### Crystals of space group Pm screened by minimum optical phonon frequency

We have 12 crystals of space group Pm to choose from. We want one with a minimum optical phonon frequency of 134.7 cm⁻¹, give or take 4.0 cm⁻¹. Each candidate is calculated in turn with PET-OMat-S in UPET.

The table below lists the bulk modulus for every candidate, taken from earlier calculations.

| candidate | bulk modulus (GPa) |
|---|---|
| Si5Ge3PbC3 | 72.0 |
| Pd4Ir2SiGe2 | 160.5 |
| CoNi3B4 | 267.2 |
| HfNb3Si4 | 177.5 |
| Ni2Cu3Ag | 149.2 |
| Ni3Pd3Sn2 | 153.7 |
| Ge12SnPb3 | 47.2 |
| TiCo2PtSi4 | 156.6 |
| Ni2CuAg3Sn2 | 100.5 |
| Al6Ni4CuPt | 154.3 |
| Ta2WCN2 | 310.9 |
| PdPt3Si3Ge | 156.0 |

Earlier results for crystals of space group Pm show that those with a higher bulk modulus mostly have a higher minimum optical phonon frequency. We use this to guide the choice.

The first candidate is Ni2Cu3Ag. Its minimum optical phonon frequency comes out as 80.0 cm⁻¹. Too low. The next candidate should have a higher bulk modulus. We choose CoNi3B4, whose bulk modulus is 267.2 GPa, and get 177.8 cm⁻¹. This is too high, so we go to a crystal with a lower bulk modulus. That is HfNb3Si4, with 177.5 GPa. Its result is 132.6 cm⁻¹. This is the crystal we were looking for.